For ZrPtSe3S (single layer), the mean nearest-neighbour distance depends on the biaxial strain in its plane. We look for the setting that gives 2.5340 Å, within 0.0005 Å, using GFN1-xTB in tblite. Not every setting can be computed. The runs are limited to -1.5, -0.75, 0, +0.75 and +1.5 %.

The search begins at -1.5 %, and this run gives 2.5290 Å. Here the result is too low. Since stretching a crystal usually moves its atoms apart, we can tell where to look rather than guess. The next run uses -0.75 %, and it yields 2.5311 Å. The last two runs define a straight line. It meets the target at about +0.29 %, so we take the nearest setting, 0 %. The result is 2.5329 Å. Drawing a straight line through the last two results, we expect the target near +0.46 %. We run at +0.75 %, the closest setting available, and obtain 2.5353 Å. No available setting meets the target. Between the neighbours 0 % and +0.75 % the result crosses 2.5340 Å, but both miss it by more than the tolerance. The nearer one is 0 %, which gives 2.5329 Å. Drawing a straight line between them, we would expect the target at about +0.34 %.